### The volume per atom of Co2P (Pnma) as a function of biaxial strain in the (100) plane

The search concerns Co2P (Pnma) and asks which biaxial strain in the (100) plane brings its volume per atom to 10.60 Å³, within 0.01 Å³. The answer is obtained from PET-OMat-S calculations in UPET 0.3.1. Calculations are available only at -1.2, 0, +1.2 and +2.4 %.

Initially, a run is made at 0 %. It returns 10.71 Å³.

Stretching a crystal usually gives it more volume, as is known. As the value so far is too high, the search continues with −1.2 %, which produces 10.60 Å³. This satisfies the tolerance. The search therefore ends, having required two runs in total.